## Tuning the mean nearest-neighbour distance of GaInSb2 (P3m1) by pressure

For GaInSb2 (P3m1), the pressure is sought at which the mean nearest-neighbour distance equals 2.6419 Å within a tolerance of 0.0040 Å. The mean nearest-neighbour distance is calculated with r2SCAN+D3(BJ) using GPAW 26.7.0. Calculations are available only at 0, 1.5, 3, 4.5 and 6 GPa.

At 0 GPa, the starting point, the calculation gives 2.6884 Å. Pressure usually brings the atoms closer together, as is known. As the value so far is too high, the search continues with 3 GPa, which produces 2.6415 Å. This is within the tolerance of the target, and the search ends here. By interpolation between the runs, the exact target of 2.6419 Å would correspond to about 2.97 GPa.